To find which of 11 crystals of three elements reaches a maximum zone-centre phonon frequency without LO shift of 266.41 cm⁻¹ within 10.00 cm⁻¹, the candidates are calculated one by one with vdW-DF-cx in SIESTA.

For all candidates, the known mean atomic mass is given in the following table.

| candidate | structure | mean atomic mass (u) |
|---|---|---|
| GaInSe2 | P6_3mc | 85.6 |
| Al2SbAs | P-4m2 | 62.7 |
| Li2SnPb | P4/mmm | 84.9 |
| HfSiTe | P4/nmm | 111.4 |
| InCuO2 | P6_3/mmc | 52.6 |
| NaLi2P | Heusler | 17.0 |
| TaAgS3 | R3c | 77.0 |
| GaTlSb2 | P-4m2 | 129.4 |
| OsSnSe | Pmn2_1 | 129.3 |
| LiAsBr4 | C2/m | 66.9 |
| Cu3AgO2 | R-3m | 55.1 |

Within crystals of three elements, earlier results show that the maximum zone-centre phonon frequency without LO shift is mostly lower where the mean atomic mass is higher. This tendency guides the selection.

1. The first candidate is Li2SnPb, with a maximum zone-centre phonon frequency without LO shift of 304.73 cm⁻¹.
2. Next comes GaInSe2, chosen for its higher mean atomic mass of 85.6 u because the last result was too high, and it yields 267.93 cm⁻¹.

Since the result is close enough to the target of 266.41 cm⁻¹, this is the crystal sought, found after two runs.